## Screening crystals that contain lutetium for a target maximum zone-centre phonon frequency without LO shift

The maximum zone-centre phonon frequency without LO shift is to be calculated, candidate by candidate, for 14 crystals that contain lutetium until one matches 357.32 cm⁻¹ within 30.00 cm⁻¹. All runs use PBEsol in VASP 6.6.1.

Earlier calculations give the volume per atom of each candidate:

| candidate | structure | volume per atom (Å³) |
|---|---|---|
| LuC2 | I4/mmm | 12.37 |
| Lu3AlC | Pm-3m | 20.59 |
| Lu2Hf2O7 | Fd-3m | 12.25 |
| LuMg2 | cubic Laves | 24.25 |
| LuScAl2O6 | Imm2 | 9.71 |
| LuYZnOs | F-43m | 19.39 |
| LuBr2 | fluorite | 26.03 |
| Lu2MgHfO6 | R3 | 12.29 |
| K2LuCuI6 | Fm-3m | 37.49 |
| LuSc2BiO6 | P4/mmm | 12.74 |
| LuCl3 | P6_3/m | 23.71 |
| LuGa2InO6 | P-3m1 | 11.64 |
| LuWO4 | Cmmm | 12.51 |
| Lu2MgC2 | P-3m1 | 14.77 |

For crystals that contain lutetium, a lower maximum zone-centre phonon frequency without LO shift has mostly been found together with a larger volume per atom, and the selection relies on this.

For K2LuCuI6, the first candidate, the maximum zone-centre phonon frequency without LO shift comes out as 145.65 cm⁻¹. This is too low, so a crystal with a smaller volume per atom follows: LuBr2, with 26.03 Å³. It gives 161.07 cm⁻¹. The value is too low. Next comes Lu3AlC, with a smaller volume per atom of 20.59 Å³, giving 377.31 cm⁻¹. This is the crystal sought, and the search ends after three runs.